Identifying a crystal with a specified bulk modulus among crystals of space group Pm-3m

We sought the crystal among 9 crystals of space group Pm-3m whose bulk modulus is 239.2 GPa, within 9.0 GPa. The bulk modulus was calculated for one candidate at a time with r2SCAN in the unnamed plane-wave code.

The mean nearest-neighbour distance of each candidate is known from earlier calculations and is listed below.

```
candidate  mean nearest-neighbour distance (Å)
Hf4CN3                                    2.28
Zr3HfC4                                   2.35
Sc3InC                                    2.46
Al3InN4                                   2.12
Hf3NbC4                                   2.30
YB6                                       1.82
CsRb3F4                                   2.87
Zr4CN3                                    2.31
K4ICl3                                    3.28
```

Earlier results for crystals of space group Pm-3m show that those with a larger mean nearest-neighbour distance mostly have a lower bulk modulus. This trend guides the choice of candidates.

We started with Hf3NbC4, which gave 262.9 GPa. The value was too high. The next candidate, Sc3InC, has a larger mean nearest-neighbour distance of 2.46 Å, and it gave 104.2 GPa. Drawing a straight line through the last two results gives a mean nearest-neighbour distance of about 2.32 Å for the target. We chose Zr4CN3, at 2.31 Å, and obtained 256.5 GPa. The last two results define a straight line that reaches the target at a mean nearest-neighbour distance of about 2.33 Å. The nearest remaining candidate, Zr3HfC4 with 2.35 Å, gave 234.6 GPa. It is therefore the crystal that was looked for. The search required four runs.